The target is a minimum direct gap of 0.622 eV for Cu2SiSeS2 (Imm2), with an accepted deviation of 0.006 eV. The required thickness of a film with (010) faces is found from a series of r2SCAN calculations in VASP 6.6.1. Runs are possible at the following settings only: 5.5, 11, 16.5 and 22 Å.

The search is started at 5.5 Å, where 0.910 eV is found.

Because the first run was placed at the end of the available range and its value was too high, the search is restricted to the settings on one side. The next run uses 16.5 Å, and 0.621 eV is obtained. This result is accepted as within the tolerance, and the search is concluded.